This section determines the pressure at which the lattice parameter a of InAlSb2 (R3m) reaches 4.4953 Å, within 0.0030 Å. The question is answered by calculations with PBE in VASP 6.6.1. Calculations can be performed only at the following settings: 0, 0.5, 1, 1.5 and 2 GPa.

At 0 GPa, the first run produces a value of 4.5455 Å. It is known that pressure usually shortens the lattice parameters. As the value at this stage is too high, the search proceeds to 1 GPa, which gives 4.5114 Å. A straight line fitted to the last two values meets the target at approximately 1.47 GPa. The run at 1.5 GPa, the setting closest to this estimate, returns 4.4957 Å. With this result the target of 4.4953 Å is met within the tolerance, and the search is complete.